We determine, with PBEsol calculations in Quantum ESPRESSO, the thickness of a film with (110) faces that brings the surface energy of ZrSi2 (Cmcm) to 2.049 J/m² within 0.004 J/m². The available settings are limited to 3.6, 7.1, 10.7 and 14.3 Å.

At 7.1 Å, the first run yields 2.083 J/m².

This is too high, and one run does not show in which direction to go, so a second run is made at 10.7 Å. It gives 2.050 J/m². With 2.050 J/m² at 10.7 Å, the target of 2.049 J/m² is met after two runs.